We sought the biaxial strain in the (111) plane at which the volume per atom of CdF2 (fluorite) reaches 13.990 Å³, within 0.020 Å³. The volume per atom was calculated with PET-OMat-S in UPET 0.3.1. Only -2, -1, 0, +1 and +2 % are available as settings for the runs.

Starting at 0 %, we obtain 13.797 Å³.

It is known that stretching a crystal usually gives it more volume. The result so far was too low, so the next setting was +2 %. This gave 13.979 Å³. The search stops here, since the result matches 13.990 Å³ within the tolerance.